A worked search: mean nearest-neighbour distance across crystals of space group R3 that contain germanium

The task is to find a crystal with a mean nearest-neighbour distance of 2.3765 Å among 10 crystals of space group R3 that contain germanium. A result within 0.0200 Å counts. We run PBE in the unnamed code, one candidate at a time.

The table below lists the mean atomic mass of each candidate. These values are already known.

\begin{tabular}{lr}
\hline
candidate & mean atomic mass (u) \\
\hline
ZnCdGeSnO6 & 46.51 \\
Cd2GeSnO6 & 51.22 \\
Zn2GeSnO6 & 41.81 \\
Ru4SiGe3 & 81.28 \\
Ni4SiGe3 & 60.09 \\
Ti2ZnGeO6 & 32.97 \\
FeCo3Si3Ge & 48.69 \\
Mg2GeSnO6 & 33.59 \\
MgZnGe2O6 & 33.09 \\
Mg2WGeO6 & 40.11 \\
\hline
\end{tabular}

Among crystals of space group R3 that contain germanium, a higher mean atomic mass mostly goes with a larger mean nearest-neighbour distance. This guides our choice. Our first calculation is for Ru4SiGe3. It gives 2.4404 Å. Too high, so the next pick has a lower mean atomic mass. That is Ni4SiGe3, at 60.09 u, and it comes out at 2.4104 Å. Fit a straight line to the last two points. The target falls at a mean atomic mass of roughly 36.15 u. We pick Mg2GeSnO6 (33.59 u), the nearest one left. We get 1.9771 Å. With the result below the target, the search moved to Cd2GeSnO6, whose mean atomic mass is higher at 51.22 u, and obtained 2.0177 Å. After four runs, the search stops here. The results so far and the search rule point to a mean atomic mass between 51.22 u and 60.09 u. None of the untried candidates has a value in that range. The closest result was that of Ni4SiGe3, at 2.4104 Å.